For ZrHf3 (Pmm2), the pressure is sought that gives a density of 11.969 g/cm³ to within 0.010 g/cm³. Each setting is evaluated with PBEsol in Quantum ESPRESSO 7.5. Because the runs were restricted to 0, 0.5, 1 and 2 GPa, intermediate settings are not considered here.

At 0 GPa, the initial calculation yields 11.916 g/cm³. Given that pressure raises the density, and that the present value is too low, the setting 1 GPa follows. Its result is 12.022 g/cm³.

From a straight line through the latest two points, the target is expected at about 0.50 GPa. The next run therefore uses 0.5 GPa, the closest available setting, and yields 11.969 g/cm³. With this value inside the tolerance, no further runs are needed.